The question here is at which shear strain between [11-20] and [0001] the minimum direct gap of Si7SnC8 (P3m1) reaches 2.26 eV, within 0.01 eV. We answer it with PBE calculations in VASP 6.6.1. The settings we can run are 0, +2.25, +4.5 and +6.75 %, and those are the only ones available to us.

A first run at 0 % gives 2.39 eV. Since the first run sat at one end of the range and its value was already too high, there is only one direction left to go. So we move to +2.25 %, which gives 2.37 eV. Closer, but not there yet. Going further, to +6.75 %, gives 2.26 eV. This result is close enough to the target of 2.26 eV, which ends the search.